Looking through crystals of space group I4/mmm for the formation energy we are after

The goal is a formation energy of -2.812 eV/atom, within 0.050 eV/atom. The candidates are 11 crystals of space group I4/mmm. We compute them one by one using SevenNet-l3i5+D3(BJ) in SevenNet 0.13.0. Here is the mean nearest-neighbour distance of each candidate. We know these from earlier calculations.

```
candidate      mean nearest-neighbour distance (Å)
Zr2N2O                                        2.05
Sr4As2O                                       2.72
Sr4Bi2O                                       2.86
Na2La2Si3O10                                  1.89
Li2MgSb2O7                                    2.02
Sr4Sb2O                                       2.82
Sr2ScNbO6                                     2.17
Sr4P2O                                        2.68
Nb2O5                                         1.93
Ag5Cl4F                                       2.55
Cs2NaLaBr4Cl2                                 3.03
```

Earlier results for crystals of space group I4/mmm show a trend. Those with a larger mean nearest-neighbour distance mostly have a higher formation energy. We use this to guide the choice.

The search begins with Nb2O5. Its formation energy is -2.339 eV/atom. Above target. We go to Na2La2Si3O10, with its smaller mean nearest-neighbour distance of 1.89 Å, and get -2.816 eV/atom. Na2La2Si3O10 meets the target. It gives -2.816 eV/atom. The search took two runs.